**Finding a crystal with a given minimum direct gap among films that contain aluminium**

Which of 12 films that contain aluminium has a minimum direct gap of 1.3 eV, within 0.1 eV? I calculate the minimum direct gap with PBEsol in VASP 6.6.1, one candidate at a time.

Earlier calculations provide the mean nearest-neighbour distance for all candidates, as follows.

```
candidate,crystal structure,film,mean nearest-neighbour distance (Å)
Al2O3(11-20),R-3c,7.2 Å,1.8221
Al3SbAsP(010),Cm,8.2 Å,2.4151
AlGa2Sb3(010),Imm2,19.5 Å,2.6436
ScAlN2(11-20),R-3m,9.1 Å,1.9929
AlTlAsP(11-20),P3m1,12.3 Å,2.4537
Al2GaN3(010),Imm2,18.7 Å,1.8795
Al2Si2O7(001),C2/c,8.8 Å,1.6425
AlGa2P3(100),C2,11.6 Å,2.3394
CaAl2Si2(11-20),P-3m1,8.3 Å,2.5671
Al2GaP3(11-20),P3m1,3.9 Å,2.2883
Al2GaSb2As(010),Imm2,19.1 Å,2.5306
Al2SbAs(11-20),P3m1,6.3 Å,2.4959
```

The choice follows what earlier results show for films that contain aluminium, namely that the minimum direct gap tends to fall as the mean nearest-neighbour distance rises.

I start with AlTlAsP(11-20), which gives 0.6 eV. Since this falls short, the next candidate should have a smaller mean nearest-neighbour distance. I choose Al2GaP3(11-20), at 2.2883 Å, and get 2.2 eV. Linear estimate from the last two runs: a mean nearest-neighbour distance of about 2.3813 Å. Of those left, Al3SbAsP(010) (2.4151 Å) is nearest and gives 1.2 eV. This crystal meets the target, and I end the search.